Runs with PET-OMat-S+D3(BJ) in UPET 0.3.1 determine the biaxial strain in the (001) plane at which Cd3HgTe4 (P-43m) has a mean nearest-neighbour distance of 2.822 Å, within 0.001 Å. Runs are possible at -1, 0, +1 and +2 % only.

The initial setting is 0 %, and the result is 2.827 Å.

The value so far is too high. Since stretching a crystal usually moves its atoms apart, the search moves to -1 %, which gives 2.822 Å. This meets the target: -1 % gives 2.822 Å, after two runs.